This search covers 8 crystals that contain aluminium. We seek a minimum direct gap of 1.657 eV within 0.050 eV. Each candidate is calculated in turn with PW91 in ABINIT. The table lists the mean atomic mass of each candidate, which is already known.

```
candidate  structure  mean atomic mass (u)
AlIn2N3         Immm                 49.77
NbAlO4         P-4m2                 30.65
GaAlP2         P-4m2                 39.66
YAl2GaN4        P3m1                 33.58
Al2GaInN4       P3m1                 36.82
Al3AsP2         P3m1                 36.30
ScAl2GaN4       P3m1                 28.08
Al4AsP3         Amm2                 34.47
```

Among crystals that contain aluminium, those with a higher mean atomic mass mostly have a smaller minimum direct gap, according to earlier results. The search uses this trend.

For ScAl2GaN4, the first candidate, the minimum direct gap is 2.831 eV. Too high, so a crystal with a higher mean atomic mass is tried: GaAlP2, at 39.66 u, which gives 1.747 eV. This is too high, so a crystal with a higher mean atomic mass is next: AlIn2N3, with 49.77 u. It gives 0.955 eV. The search ended without a match. The results so far and the search rule place the wanted mean atomic mass between 39.66 u and 49.77 u. No untried candidate falls in that range. The closest result was that of GaAlP2, at 1.747 eV.